Finding the strain along [001] under uniaxial stress that gives LaP (rock salt) the volume per atom we want

We want to find the strain along [001] under uniaxial stress at which LaP (rock salt) has a volume per atom of 27.92 Å³, give or take 0.03 Å³. To get there, we run MACE-MPA-0 in MACE. We can only run it at -1.5, -0.75, 0, +0.75 and +1.5 %, so those are the settings to pick from.

Starting at 0 %, we get 27.78 Å³.

We know that stretching a crystal usually gives it more volume. With the current value too low, the sensible next step is +0.75 %, and that gives 27.93 Å³. So we're within the tolerance, and that ends the search.